Tuning of ZnCd3Pb2Se6 (P4/mmm) toward a target lattice parameter a by means of the pressure

The pressure at which the lattice parameter a of ZnCd3Pb2Se6 (P4/mmm) reaches 4.094 Å, within 0.002 Å, is determined from calculations with PBEsol in the unnamed code. Runs are possible at 0, 0.5, 1, 1.5 and 2 GPa only, and no other settings were considered.

The initial run is performed at 0 GPa and gives 4.113 Å. Because pressure usually shortens the lattice parameters, and the current value is too high, the search was moved to 0.5 GPa. There, 4.101 Å was obtained. A linear estimate from the last two runs places the target at about 0.79 GPa. The calculation is therefore performed at 1 GPa, the closest available setting, and yields 4.089 Å. The results for 0.5 GPa and 1 GPa, two adjacent settings, lie on either side of 4.094 Å, and both lie outside the tolerance. 1 GPa gives the closest value, 4.089 Å. A linear estimate between the two results places the target at about 0.79 GPa.